A target band gap among crystals that contain strontium

Among 15 crystals that contain strontium, a crystal with a band gap of 3.729 eV within 0.100 eV is sought. The band gap is calculated for one candidate at a time, with PBEsol in ABINIT.

Values of formation energy from earlier calculations are available for all candidates. They are given below.

| candidate | formation energy (eV/atom) |
|---|---|
| SrZrAg2Sn2 (R3m) | -0.3471 |
| SrMgFeH6 (F-43m) | -0.4140 |
| Sr6Si2SO (C2/m) | -1.1609 |
| SrZrO3 (R-3c) | -3.3769 |
| BaSrHfTiO6 (Pmm2) | -3.3348 |
| SrGaSiH (P3m1) | -0.4716 |
| SrFeCO2 (P4/mmm) | -0.8649 |
| SrPd (Cmcm) | -0.5380 |
| SrTiO3 (P4mm) | -3.2715 |
| Sr2HfRuO6 (I4/m) | -2.6744 |
| Sr2TiSnO6 (P4/mmm) | -2.7481 |
| Sr2SnO4 (I4/mmm) | -2.4506 |
| SrMgS2 (R-3m) | -1.7905 |
| BaSrTi2O6 (Cm) | -3.2441 |
| Sr2HfTiO6 (P4/mmm) | -3.3305 |

Earlier results for crystals that contain strontium show that those with a higher formation energy mostly have a smaller band gap. For crystals that contain strontium, this is used to guide the choice.

The first candidate is SrGaSiH, with a calculated band gap of 0.279 eV. A lower formation energy is sought because the last value is too low. The candidate SrZrO3 (-3.3769 eV/atom) is taken and gives 3.690 eV. This result is close enough to 3.729 eV, and the crystal is taken as the one sought. In total, two runs were made.